Among 15 crystals of space group Aem2, we look for a formation energy of -0.37 eV/atom within 0.02 eV/atom. Candidates are run one after another with PBEsol in VASP.

Earlier calculations give the volume per atom of each candidate, listed below.

```
candidate     volume per atom (Å³)
MgGa2SiAs4                  23.094
Hg4Te2SeS                   30.702
ZnCd2HgSe2S2                25.085
Cd2GeSnAs4                  26.717
InH3NF3                     10.909
InCuO                       16.650
MgZnSnSe4                   26.397
MgAg2SnTe4                  32.677
Ag2SiPbS4                   22.596
ZrCdCu2Te4                  29.327
Ga2HgS4                     22.126
ZnAg2SnS4                   22.340
CdCu2GeS4                   19.436
GaCuTeS                     22.401
Ti2Si3Ge                    14.433
```

The choice is guided by earlier results for crystals of space group Aem2: where the volume per atom is larger, the formation energy is mostly higher as well.

1. For GaCuTeS, the first candidate, the result is -0.34 eV/atom.
2. The value lies above the target. Next is ZnAg2SnS4, whose volume per atom of 22.340 Å³ is smaller, and it gives -0.38 eV/atom.

With this result, the crystal that was looked for is found after two runs.